# Choosing the pressure that gives Li2Te (antifluorite) a wanted density

We look for the pressure at which Li2Te (antifluorite) has a density of 3.48 g/cm³. A deviation of up to 0.01 g/cm³ is accepted. The calculations use r2SCAN in VASP. The available settings are limited to 0, 0.5, 1 and 2 GPa.

A first calculation at 0 GPa yields 3.42 g/cm³. The current value is too low. From physics, pressure raises the density. The search therefore moves to 1 GPa. This run gives 3.55 g/cm³. A straight line through the last two runs reaches the target at about 0.46 GPa. The nearest available setting is 0.5 GPa. It gives 3.48 g/cm³. This value is close enough to 3.48 g/cm³. The search ends after three runs.